Among 11 crystals of space group R3, we look for one whose band gap lies within 0.08 eV of 1.92 eV. The calculations use VASP at the PBE level, one candidate at a time. The crystal structures were relaxed beforehand with PBEsol. The table below gives the known mean atomic mass of every candidate.

\begin{tabular}{lr}
\hline
candidate & mean atomic mass (u) \\
\hline
Cr2GaCuSe6 & 71.1 \\
Sc2AlGaO6 & 28.3 \\
Ru4SiGe3 & 81.3 \\
Cr2AlCuTe6 & 96.0 \\
Ce2SnPbO6 & 70.2 \\
PtIr3Sn4 & 155.8 \\
AlGaIn2Se6 & 80.0 \\
CrRu3Si4 & 58.4 \\
La2TiBiO6 & 63.1 \\
Li2BiPO6 & 35.0 \\
NaNb2AgO6 & 41.3 \\
\hline
\end{tabular}

The choice of candidate is guided by earlier results for crystals of space group R3: in these, the mean atomic mass and band gap mostly move in opposite directions, so a higher mean atomic mass points to a smaller band gap.

The first candidate is AlGaIn2Se6, with a calculated band gap of 0.00 eV. Since the value is too low, Sc2AlGaO6 is tried next because of its lower mean atomic mass of 28.3 u. Its result is 4.31 eV. The last two results, joined by a straight line, indicate a mean atomic mass of around 57.0 u. The closest candidate still available is CrRu3Si4 (58.4 u). Its result is 0.00 eV. From the last two results, a linear estimate places the target at about 45.0 u in mean atomic mass. Among those left, NaNb2AgO6 is nearest, with 41.3 u, and returns 1.96 eV. That matches the target within the tolerance, and the search stops.